Screening crystals of space group I4mm that contain tin for a target bulk modulus

Using MACE 0.3.16 with MACE-MPA-0, we calculate the bulk modulus of 8 crystals of space group I4mm that contain tin, one at a time, until one reaches 116.1 GPa within 2.0 GPa.

From earlier calculations, the candidates have the following values of mean nearest-neighbour distance.

```
candidate   mean nearest-neighbour distance (Å)
NiCuSn                                    2.611
Cu2AuPdSn2                                2.692
Sr3HfSnO7                                 2.191
CuSnO2                                    2.116
Cu2AgAuSn2                                2.731
Ca4SnAs                                   3.128
Ba3HfSnO7                                 2.263
LaInRh2Sn                                 2.759
```

In earlier results for crystals of space group I4mm that contain tin, candidates with a larger mean nearest-neighbour distance were mostly those with a lower bulk modulus. This informs which one we try next. Starting with Cu2AuPdSn2, we obtain a bulk modulus of 89.2 GPa. The result is below the target. Next is Ba3HfSnO7, with a smaller mean nearest-neighbour distance of 2.263 Å, giving 117.7 GPa. Ba3HfSnO7 yields 117.7 GPa, close enough to 116.1 GPa. In all, two runs were needed.